Goal: a density of 7.69 g/cm³, to within 0.30 g/cm³. The candidates are 11 crystals that contain silicon. PBE calculations in CP2K 2026.2 are run for one at a time.

For every candidate, the mean atomic mass is known in advance:

| candidate | mean atomic mass (u) |
|---|---|
| Si5Pb3C4 (P3m1) | 68 |
| Ti3Pt3SiGe2 (I-4m2) | 100 |
| TaWSi2 (P4/mmm) | 105 |
| SiGe2Pb (R3m) | 95 |
| Si3Ge2C5 (R3m) | 29 |
| FeSi (P2_13) | 42 |
| TiNiSi2 (P4/mmm) | 41 |
| Si2Sn (Imm2) | 58 |
| ZrNiSi2Ge2 (C2) | 59 |
| PtSi (P4/nmm) | 112 |
| Ni2PdPtIr4Si8 (Cm) | 88 |

The choice is guided by earlier results. In crystals that contain silicon, a higher mean atomic mass mostly comes with a higher density.

The first candidate is TiNiSi2. Its density comes out at 5.24 g/cm³.

Too low. We move to a higher mean atomic mass and pick Si5Pb3C4 (68 u). The result is 6.27 g/cm³.

Next comes a linear estimate: a mean atomic mass of about 105 u. That points to TaWSi2, whose mean atomic mass is 105 u. It gives 10.69 g/cm³.

The linear estimate is a mean atomic mass of about 80 u. Nearest among the rest is Ni2PdPtIr4Si8, with 88 u. Its result is 10.33 g/cm³.

The search ends here without a match. From the results so far and the rule behind the search, the wanted crystal should have a mean atomic mass between 68 u and 88 u. None of the untried candidates falls in that range. The closest result came from Si5Pb3C4, at 6.27 g/cm³.